Sought: a crystal among 11 crystals of three elements whose minimum direct gap is 5.22 eV, within 0.20 eV. The minimum direct gap is obtained with PBEsol+D3(BJ) in Quantum ESPRESSO 7.5, for one candidate at a time. Listed below, for each candidate, is the volume per atom as obtained in earlier calculations.

| candidate | volume per atom (Å³) |
|---|---|
| GaAlN2 (P-4m2) | 10.8 |
| Mg3ZnO4 (Pm-3m) | 9.2 |
| Cd4Te3Se (Pmm2) | 31.6 |
| InCuO2 (R-3m) | 13.3 |
| BaLiH3 (cubic perovskite) | 11.7 |
| AlBN2 (P3m1) | 8.1 |
| CdZnS2 (P-4m2) | 21.1 |
| ZnCdTe2 (P-4m2) | 29.8 |
| BPO4 (I-4) | 10.4 |
| B3As2P (Imm2) | 12.6 |
| Al2AsP (P3m1) | 21.1 |

For crystals of three elements, earlier results indicate that the minimum direct gap mostly falls as the volume per atom rises. Candidates were therefore chosen on this basis.

The first candidate is Al2AsP, and its minimum direct gap comes out as 1.93 eV. Since the value is too low, a candidate with a smaller volume per atom is chosen. AlBN2 (8.1 Å³) gives 5.11 eV. The target of 5.22 eV is matched within the tolerance by this crystal, and the search was closed after two runs.